Question: at which biaxial strain in the (10-10) plane does the mean nearest-neighbour distance of GeSn2Se3 (P-3m1) reach 2.8520 Å, within 0.0020 Å? Answered by calculations with PBEsol in VASP 6.6.1. Only the settings -3, -1.5, 0, +1.5 and +3 % are available for calculation.

The first run is at 0 % and gives 2.8891 Å.

Result so far: too high. Known relation: stretching a crystal usually moves its atoms apart. Next setting accordingly: -3 %. Value: 2.8520 Å.

The target is 2.8520 Å, and this result is within the tolerance. Total: two runs.